# A search among crystals of space group Cmm2 for a given density of states near the Fermi level

Goal: find, among 10 crystals of space group Cmm2, a crystal whose density of states near the Fermi level is within 0.03 states/eV per atom of 0.86 states/eV per atom. The density of states near the Fermi level of each candidate is calculated separately with PBEsol in VASP 6.6.1.

For each candidate, the volume per atom is known from earlier calculations:

| candidate | volume per atom (Å³) |
|---|---|
| WMo | 15.538 |
| In2B2SbP3 | 19.178 |
| Cu5Ir3 | 12.640 |
| TaNbW2 | 16.527 |
| Zr2V3W4Mo | 15.704 |
| Co5Ir3 | 11.837 |
| Ta5W3 | 16.825 |
| Mn3Fe5 | 10.715 |
| Nb5W3 | 16.711 |
| TiTaW2 | 16.229 |

The search draws on a trend seen earlier for crystals of space group Cmm2: a larger volume per atom mostly comes with a lower density of states near the Fermi level.

The first candidate is Co5Ir3, with a density of states near the Fermi level of 1.42 states/eV per atom. The result exceeds the target. Moving to a larger volume per atom, we take TiTaW2 (16.229 Å³), which gives 1.12 states/eV per atom. Since the value is above the target, the next candidate has a larger volume per atom: In2B2SbP3 at 19.178 Å³, giving 0.33 states/eV per atom. A straight line through the last two results puts the target at a volume per atom of about 17.200 Å³. Of the remaining crystals, Ta5W3 comes nearest (16.825 Å³) and gives 0.85 states/eV per atom. This crystal meets the target of 0.86 states/eV per atom, and the search stops here.